Among 9 crystals of space group R-3, we seek one with an elastic constant C44 of 90 GPa within 3 GPa. The elastic constant C44 is calculated for one candidate at a time with PET-MAD-S 1.6+D3(BJ) in UPET 0.3.1. The following table gives the mean nearest-neighbour distance of the candidates, taken from previous calculations.

| candidate | mean nearest-neighbour distance (Å) |
|---|---|
| MgGeO3 | 1.89 |
| MgSbSe3 | 2.55 |
| Ba3WO6 | 2.14 |
| LiAsCl6 | 2.31 |
| MgSnO3 | 2.03 |
| InGeTe3 | 2.63 |
| LiAsH6 | 1.65 |
| Mg3WO6 | 1.94 |
| MgSiO3 | 1.80 |

Within crystals of space group R-3, a larger mean nearest-neighbour distance has mostly been found together with a lower elastic constant C44 in previous results, and this observation informs which candidate is examined next.

The search starts with Mg3WO6, which gives 80 GPa.

The value lies below the target. The next candidate, MgGeO3, has a smaller mean nearest-neighbour distance of 1.89 Å and gives 92 GPa.

With this result, the desired crystal has been found after two runs in total.